Reaching a chosen minimum direct gap in GaInCdSe4 (I-4) by adjusting biaxial strain in the (110) plane

We want to find the biaxial strain in the (110) plane at which GaInCdSe4 (I-4) attains a minimum direct gap of 0.97 eV, to within 0.01 eV. This is done with a series of calculations using PBEsol in SIESTA. A run is possible at each of -4.5, -3, -1.5 and 0 %, and these are the only settings we can use.

A first calculation at 0 % returns 1.04 eV. An extreme setting was used for the first run, and the value it produced is too high. This leaves settings on one side only, and the natural next step is -3 %. That run gives 0.89 eV.

From the last two points, a straight line hits the target at about -1.4 %. Running at -1.5 %, as close as the settings allow, yields 0.98 eV. Since this is within the tolerance, no further runs are needed, and the search ends after three runs.

To close this part, the table below summarizes every run in the sequence in which it was carried out.

```json
[
  {"strain (%)": 0, "minimum direct gap (eV)": 1.04},
  {"strain (%)": -3, "minimum direct gap (eV)": 0.89},
  {"strain (%)": -1.5, "minimum direct gap (eV)": 0.98}
]
```